**A target minimum direct gap among crystals that contain indium**

Here we search among 10 crystals that contain indium for one with a minimum direct gap of 2.269 eV, within 0.060 eV. Each candidate is calculated in turn with r2SCAN in VASP 6.6.1. We took the crystal structures as relaxed beforehand with PBEsol.

The table below lists the known mean atomic mass of each candidate.

| candidate | structure | mean atomic mass (u) |
|---|---|---|
| YScInN3 | Imm2 | 48.45 |
| AlIn2As3 | I-4m2 | 80.23 |
| Al7InP8 | R3m | 34.47 |
| GaIn2BN4 | Pm | 45.78 |
| Mg3AlInO6 | R3m | 28.25 |
| YAl2InN4 | Pmm2 | 39.21 |
| GaInAsP | Pm | 72.61 |
| Al3InAs4 | Amm2 | 61.93 |
| Cs2InTlH6 | Fm-3m | 59.11 |
| Al2GaInN4 | Cm | 36.82 |

Earlier results for crystals that contain indium show that those with a higher mean atomic mass mostly have a smaller minimum direct gap, and we use this to guide the choice.

1. Al3InAs4 goes first, with a minimum direct gap of 1.636 eV.
2. Too low, so we move to a lower mean atomic mass and try GaIn2BN4 (45.78 u). Its result is 1.080 eV.
3. With GaIn2BN4, the result went away from the target, contrary to the rule of thumb. Clearly the mean atomic mass is not the whole story, but we continue. To bring the result up, we choose Mg3AlInO6, whose mean atomic mass is lower at 28.25 u. The calculation gives 2.283 eV.

Its value matches the target of 2.269 eV within the tolerance, so this is the crystal the search was meant to find.